**The strain along [010] under uniaxial stress that gives Ga3InN4 (Pm) a chosen volume per atom**

The target is a volume per atom of 12.30 Å³ for Ga3InN4 (Pm), within 0.01 Å³. The setting to vary is strain along [010] under uniaxial stress. Each run uses PET-OMAD-S in UPET 0.3.1. The settings at which a calculation may be performed are restricted to -2, -1, 0, +1 and +2 %.

A first calculation at 0 % gives 12.36 Å³. So far the result was too high. It is known that stretching a crystal usually gives it more volume. That pointed to -1 % as the next setting. The run gave 12.30 Å³. The value is close enough to the target. No further runs are needed.